## V3Cr5 (P4/mmm): density controlled by biaxial strain in the (110) plane

At which biaxial strain in the (110) plane does V3Cr5 (P4/mmm) attain a density of 7.212 g/cm³, to within 0.010 g/cm³? This was determined from r2SCAN calculations performed with VASP. Calculations are available only at the following settings: -1, 0, +1 and +2 %.

The first run, at -1 %, gives 7.276 g/cm³. Because stretching a crystal usually lowers its density, a value that is too high indicates on which side the target lies. The next run was therefore made at +1 % and yielded 7.133 g/cm³. From a linear estimate based on the last two runs, the target should be reached near -0.1 %. The run at 0 %, the nearest available setting, gives 7.206 g/cm³. The result is within the tolerance, so no further runs were required.